## On the pressure needed for a given lattice parameter a in MoP (WC type)

To find the pressure that brings the lattice parameter a of MoP (WC type) to 3.223 Å within 0.002 Å, runs with r2SCAN in the unnamed plane-wave code are made at several settings. Runs could be performed at 0, 2, 4 and 6 GPa and at no other settings.

A first calculation at 0 GPa gives 3.235 Å. Here the value was too high, and pressure usually shortens the lattice parameters. The next setting chosen on that basis was 4 GPa, giving 3.213 Å. By a linear estimate from the last two runs, the target lies at about 2.2 GPa. At 2 GPa, the nearest setting available, the value is 3.224 Å. The result falls within the tolerance, which concluded the search.